Using rev-vdW-DF2 in CP2K, I searched for the share of S replaced by Se at which the lattice parameter b of ZrS2 (CdI2 type) equals 3.753 Å, within a tolerance of 0.006 Å. The calculations can only be carried out at 0, 25, 50, 75 and 100 %, so the answer is limited to these settings.

I began at 100 %, which gave 3.788 Å. With the extreme setting of the first run giving too high a result, every remaining candidate lay on a single side of it. Of these, 75 % was tried next, and the calculation returned 3.755 Å. As this is within the tolerance, no further runs were needed. The search took two runs in total.